At which biaxial strain in the (0001) plane does the mean nearest-neighbour distance of MgAl2SiO6 (P-3m1) come to 1.7957 Å, give or take 0.0020 Å? We answer this with PBE+D3(BJ) runs in VASP. The available settings are limited to -3, -1.5, 0, +1.5 and +3 %, and the answer must be sought among these.

We started at 0 % and got 1.8048 Å. The value so far is too high. Since stretching a crystal usually moves its atoms apart, the next run uses -1.5 %, which gives 1.7945 Å. Close enough to 1.7957 Å, so we're done.